The share of W replaced by Nb at which the mean nearest-neighbour distance of Ta3W5 (Pmmm) equals 2.8560 Å, to within 0.0040 Å, is found by calculations in SIESTA with optB88-vdW. Runs can be carried out at 0, 20, 60, 80 and 100 % and at no other setting.

Starting at 20 % gives 2.7894 Å. The value lies below the target. With only one run, the direction is unknown, so 60 % is tried next. It yields 2.8300 Å.

A line through the last two points meets the target at about 86 %. The run at 80 %, the nearest setting, yields 2.8315 Å. The last step went the right way but not far enough, so the next run is at 100 %, further on. It gives 2.8578 Å. This meets the target 2.8560 Å within the tolerance. The search ends, having taken four runs.